Which of 12 crystals that contain zinc has a minimum direct gap of 4.52 eV, within 0.20 eV? We calculate the minimum direct gap one candidate at a time with HSEsol in the unnamed code. The crystal structures were relaxed beforehand with PBE.

Known values of mean atomic mass for the candidates are as follows.

| candidate | structure | mean atomic mass (u) |
|---|---|---|
| TiZnO3 | Pna2_1 | 32.2 |
| Zn5TeSe3S | Imm2 | 72.3 |
| Zn3Cd3Se5S | P3m1 | 80.0 |
| Mg4ZnO5 | I4/m | 24.3 |
| ZnCdSiO4 | Pmma | 38.6 |
| ZnSnO3 | C2/m | 46.4 |
| CsLiZnF4 | P4/mmm | 40.2 |
| ZnHg2SeS2 | P3m1 | 101.6 |
| Ba2ZnMoO6 | Fm-3m | 53.2 |
| ZnIn2O4 | spinel | 51.3 |
| MgZn2CdO4 | Amm2 | 41.4 |
| ZnSiO3 | C2/m | 28.3 |

The choice of the next candidate follows a trend seen in earlier results for crystals that contain zinc: a higher mean atomic mass mostly accompanies a smaller minimum direct gap. For Zn3Cd3Se5S, the first candidate, the minimum direct gap comes out as 1.51 eV. To raise the result, the search moves to a lower mean atomic mass with MgZn2CdO4 (41.4 u), which gives 2.14 eV. The result falls short of the target. We turn to ZnSiO3, whose mean atomic mass is lower at 28.3 u, and obtain 4.47 eV. After three runs, this crystal is identified as the one sought.